### Selection from films that contain titanium by minimum direct gap

Candidates: 13 films that contain titanium. Target: a minimum direct gap of 2.568 eV, within 0.100 eV. Method PBE, code CP2K 2026.2, one candidate per run. Earlier calculations give the mean nearest-neighbour distance of each candidate:

```
candidate        crystal structure                    film  mean nearest-neighbour distance (Å)
CaTiTeO2(11-20)               P3m1                   3.7 Å                                 2.08
ZrHfTi2O8(010)                Imm2                  10.1 Å                                 1.92
Ti3Se2O4(001)                    –  7 Å, Se at the surface                                 2.05
SrTiO3(100)                 I4/mcm                  11.0 Å                                 2.01
Ti3S2O4(001)                     –   7 Å, S at the surface                                 2.02
TiO2(010)                     Pbcn                  11.2 Å                                 1.85
LaTi2TaO8(100)               I-4m2                   3.5 Å                                 1.85
TiSnS4(110)                   Imma                   7.6 Å                                 2.41
ZrTiO4(001)                   P2/c                  10.2 Å                                 1.93
HfTiO4(100)                  I-4m2                   3.9 Å                                 1.90
TiGeO4(010)                   Cmmm                  12.9 Å                                 1.89
TiGe2O6(001)                    C2                  17.6 Å                                 1.77
CaTi2O5(010)                  Pmmn                  17.6 Å                                 1.89
```

Earlier results for films that contain titanium show that those with a larger mean nearest-neighbour distance mostly have a smaller minimum direct gap. This guides the choice.

1. Run 1 is TiGe2O6(001). Its minimum direct gap is 3.868 eV.
2. Too high. The next choice is ZrHfTi2O8(010), whose mean nearest-neighbour distance is larger at 1.92 Å. It yields 1.784 eV.
3. The result falls short of the target. Next is a crystal with a smaller mean nearest-neighbour distance, TiO2(010) (1.85 Å), which gives 2.600 eV.

This is the crystal that was looked for, after three runs.